Which of these 12 crystals of space group R3 that contain oxygen has a density of 7.35 g/cm³, to within 0.06 g/cm³? We work through them one at a time with CHGNet 0.3.0 in the chgnet package. For every candidate we already know the mean atomic mass. It is listed below.

| candidate | mean atomic mass (u) |
|---|---|
| TiFe3O6 | 31.14 |
| LaScRuBiO6 | 58.99 |
| InNi2SbO6 | 45.00 |
| MnFe2BiO6 | 47.16 |
| AlFe2BiO6 | 44.36 |
| InNi2AsO6 | 40.31 |
| ScAlGaInO6 | 35.25 |
| LaY3O6 | 50.16 |
| Zn2SiSnO6 | 37.35 |
| Ti2ZnNiO6 | 31.58 |
| AlGa3O6 | 33.21 |
| InNi2PO6 | 35.92 |

For crystals of space group R3 that contain oxygen, earlier results show a density that is mostly higher where the mean atomic mass is higher. We let this guide which candidate to try.

Our first calculation is for TiFe3O6: 4.83 g/cm³. Too low. The next candidate is LaY3O6, with a higher mean atomic mass of 50.16 u, and it gives 5.33 g/cm³. The result is below the target. We move to a higher mean atomic mass and pick LaScRuBiO6 (58.99 u), which gives 7.36 g/cm³. This is close enough: LaScRuBiO6 gives 7.36 g/cm³.